Among 14 crystals that contain magnesium, the one with an effective electron mass of 0.11 mₑ, within 0.01 mₑ, was sought. The effective electron mass was calculated for one candidate at a time at the MS2 level with GPAW.

The following table lists the candidates together with their band gap, taken from earlier calculations.

| candidate | band gap (eV) |
|---|---|
| Mg4TeSeS2 (Cm) | 2.561 |
| MgGeAs2 (I-42d) | 1.271 |
| MgCdSeS (R3m) | 2.128 |
| MgZnSeS (P3m1) | 2.217 |
| MgSiAs2 (I-42d) | 1.553 |
| MgCdSe2 (P3m1) | 1.803 |
| MgIn2S4 (spinel) | 2.259 |
| KMgF3 (cubic perovskite) | 7.758 |
| LiMgAs (half-Heusler) | 1.649 |
| MgBeSe2 (P3m1) | 3.367 |
| MgSe (wurtzite) | 3.392 |
| Mg3Te2Se (P3m1) | 2.540 |
| MgZnSe2 (P3m1) | 2.085 |
| MgHgS2 (P-4m2) | 1.481 |

The choice of the next candidate was based on earlier results for crystals that contain magnesium, according to which a larger band gap is mostly accompanied by a larger effective electron mass. The search was started with Mg4TeSeS2, giving 0.27 mₑ. The value being above the target, the next candidate was MgGeAs2, which has a smaller band gap (1.271 eV). It gave 0.11 mₑ. Since this result lies within the tolerance, the search was concluded with this crystal.